Finding the biaxial strain in the (0001) plane at which GaAlN2 (P3m1) reaches a target density

Which biaxial strain in the (0001) plane gives GaAlN2 (P3m1) a density of 4.65 g/cm³, within 0.01 g/cm³? Runs with PBE in Quantum ESPRESSO 7.5 are carried out until this is settled. Runs are available at -0.5, 0, +0.5 and +1 % and at no other settings.

At 0 %, the calculation yields 4.61 g/cm³.

It is known that stretching a crystal usually lowers its density. With the present value too low, the search therefore continues with −0.5 %, and the result is 4.65 g/cm³.

This agrees with the target of 4.65 g/cm³ within the tolerance, which concludes the search after two runs.